## Finding a crystal with a given minimum direct gap among crystals that contain phosphorus

Calculations with r2SCAN in GPAW are used to search 12 crystals that contain phosphorus. The target is a minimum direct gap of 1.17 eV, with a tolerance of 0.06 eV. One candidate is calculated at a time. Earlier calculations give the volume per atom for every candidate. The following table lists them.

\begin{tabular}{lrr}
\hline
candidate & structure & volume per atom (Å³) \\
\hline
K6SbPTe8 & Amm2 & 38.4 \\
GaIn3P4 & P-43m & 24.3 \\
Al4Sb2AsP & Pm & 25.4 \\
ZnCdGe2P4 & I-4 & 21.2 \\
Al3P2N & P3m1 & 16.9 \\
LiBeP & P4/nmm & 13.2 \\
KPTeH2O3 & Cm & 16.6 \\
Ga2SbP & P-4m2 & 24.4 \\
CaP2C & R-3m & 27.1 \\
Al4SbAs2P & I-42m & 23.8 \\
Ga6As5P & P3m1 & 22.5 \\
KZnP & P6\_3/mmc & 24.0 \\
\hline
\end{tabular}

Earlier results suggest a rule that holds for crystals that contain phosphorus. Where the volume per atom is larger, the minimum direct gap is mostly smaller. We follow this rule in choosing candidates.

The search starts with K6SbPTe8, which gives 0.58 eV. The result lies below the target. We therefore turn to a crystal with a smaller volume per atom: CaP2C, at 27.1 Å³. Its value is 1.06 eV. The last two results define a straight line. It reaches the target at a volume per atom of about 24.5 Å³. Among those left, Ga2SbP is closest, at 24.4 Å³, and gives 0.55 eV. The result for Ga2SbP moved away from the target, against the rule of thumb. The volume per atom is not all that counts. The search continues. To raise the result, a crystal with a smaller volume per atom is selected: ZnCdGe2P4 (21.2 Å³). Its calculation yields 1.42 eV. A straight line through the two latest results suggests a volume per atom of about 22.1 Å³. Since Ga6As5P lies nearest, at 22.5 Å³, it is calculated next. The value is 1.11 eV. The result matches the target of 1.17 eV. This crystal is the one sought.